Finding the thickness of a film with (110) faces at which InAs (zinc blende) reaches a set minimum direct gap

This search concerns InAs (zinc blende): which thickness of a film with (110) faces gives a minimum direct gap of 2.237 eV, within 0.050 eV? Each run is an HSE06 calculation in VASP. All structures used here come from a prior relaxation with r2SCAN. Only the settings 4.3, 6.5, 8.6 and 10.8 Å are available, so the search is limited to these values.

We start at 10.8 Å and get 1.281 eV. The value from the first run, made at the extreme setting, is too low. With only one direction left, we take 8.6 Å next. The result is 1.491 eV. The value moved toward the target without reaching it, so we continue to 6.5 Å and get 1.501 eV. The last step went the right way but not far enough, so we go further, to 4.3 Å. It gives 2.271 eV. The result matches the target within the tolerance, so we stop here.